The aim here is to find the strain along [110] under uniaxial stress at which LiYCu4 (F-43m) attains a volume per atom of 13.82 Å³, to within 0.01 Å³. The answer comes from calculations with LDA, run in SIESTA 5.4.2. Calculations are available only at the following settings: -2.25, -1.5, -0.75 and 0 %.

Starting at 0 % gives a value of 13.93 Å³. It is well established that stretching a crystal usually gives it more volume. As the current result was too high, the setting -0.75 % was the sensible next choice, and it returned 13.90 Å³.

The two latest results, joined by a straight line, suggest about -2.75 %. At -2.25 %, the closest available value, the calculation gives 13.83 Å³. The value is acceptably close to 13.82 Å³, and no further runs are required.

The runs described above are gathered here in a single table, arranged in the order of their execution.

| strain (%) | volume per atom (Å³) |
|---|---|
| 0 | 13.93 |
| -0.75 | 13.90 |
| -2.25 | 13.83 |